For Cd4TeSeS2 (Cm), the question is which biaxial strain in the (001) plane brings the minimum direct gap to 0.271 eV, within 0.006 eV. This is answered by calculations with PBEsol in GPAW. Runs are limited to -3, -2, -1 and 0 %, and no intermediate settings are available.

Starting at -1 %, we obtain 0.363 eV.

This is too high, and a single run does not show which way to go, so a second run is made at -3 %. It gives 0.270 eV. This agrees with the target of 0.271 eV within the tolerance, and the search ends after two runs.